On the biaxial strain in the (001) plane at which Zr3HfO8 (Amm2) attains a set mean nearest-neighbour distance

The search concerns Zr3HfO8 (Amm2): which biaxial strain in the (001) plane gives a mean nearest-neighbour distance of 2.0514 Å, within 0.0010 Å? It is carried out with PBEsol in VASP. Runs can be performed at the following settings only: -3, -2, -1 and 0 %.

The search begins at 0 %, which gives 2.0707 Å.

So far the result is too high. It is known that stretching a crystal usually moves its atoms apart. The next setting was therefore -2 %, which gave 2.0515 Å. This is within the tolerance of the target, and the search ends.